GeSnSe2S2 (single layer): vary share of Se replaced by Te until the mean nearest-neighbour distance is 2.564 Å (tolerance 0.004 Å). Calculated with PET-OMat-S using UPET. Runs are available only at 0, 25, 50 and 75 %.

First run at 50 % gives 2.593 Å. Too high. One run does not show the direction, so a second run at 0 %: 2.539 Å. From a linear fit to the last two runs, target near 23 %. Closest setting 25 % gives 2.566 Å. The result is close enough to 2.564 Å. Search ends.